The goal is a minimum direct gap of 2.70 eV for MgAl2C2 (P-3m1), with a tolerance of 0.01 eV, and the setting we vary is the strain along [11-20] under uniaxial stress. Each run is an LDA (VWN) calculation in FLEUR. We took the structures as relaxed with PBEsol and then ran the calculations on them. We can only run the calculation at a fixed set of settings, namely -3, -2, -1 and 0 %.

So first we try 0 %. That gives 2.95 eV. So the opening run was at the edge of the range, and it gave too high a value. There is no room to go further out, which means every remaining candidate is on one side. We take -1 % next and get 2.94 eV. We're closer but still short of the target, so we go on to -2 %. That gives 2.84 eV. If we draw a straight line through the last two runs, it reaches the target at about -3.4 %. The nearest setting we can use is -3 %, and that gives 2.70 eV. That is within the tolerance, so the search ends here, after four runs.